Adjustment of thickness of a film with (0001) faces to obtain a given minimum direct gap in SiO2 (P3_121)

At which thickness of a film with (0001) faces does the minimum direct gap of SiO2 (P3_121) come to 3.841 eV, within a tolerance of 0.009 eV? This is established through calculations with PBE using GPAW. The calculations rest on crystal structures obtained beforehand by relaxation with PBEsol. Only the settings 5.5, 7.3, 9.1 and 10.9 Å are accessible to calculation.

At 10.9 Å, the first run produces a value of 3.997 eV. A result above the target at the outermost setting leaves only one direction open for the search. The calculation proceeds to 9.1 Å, which gives 3.948 eV. Although the previous step moved toward the target, it fell short. The search continues further at 7.3 Å, which yields 3.843 eV. With this result the target of 3.841 eV is met within the tolerance, and the search is complete.